# A chosen lattice parameter c for MgSnS2 (P4/nmm), reached by varying the pressure

At which pressure does the lattice parameter c of MgSnS2 (P4/nmm) reach 7.5993 Å, within 0.0600 Å? Calculations with rVV10 in Quantum ESPRESSO 7.5 should answer this. Only a fixed set of settings can be run here: 0, 2, 4 and 6 GPa.

We start at 2 GPa and get 8.0317 Å. The value so far is too high. Since pressure usually shortens the lattice parameters, the next setting to try is 6 GPa. It gives 7.3869 Å. A straight line through the last two runs reaches the target at about 4.7 GPa. The nearest available setting is 4 GPa, which gives 7.6062 Å. That matches 7.5993 Å within the tolerance, so no more runs are needed.